Locating the biaxial strain in the (100) plane at which Nb4AlN5 (C2/m) reaches the wanted volume per atom

Goal: find the biaxial strain in the (100) plane at which the volume per atom of Nb4AlN5 (C2/m) reaches 10.08 Å³, within 0.01 Å³. We run r2SCAN calculations in the unnamed code. The setup allows runs at -3, -2, -1 and 0 % and at no other settings.

Starting point -2 %. Result: 10.18 Å³. The value so far is too high. Since stretching a crystal usually gives it more volume, the next run moves to -3 %, which gives 10.08 Å³. That lies close enough to 10.08 Å³, and the search ends after two runs.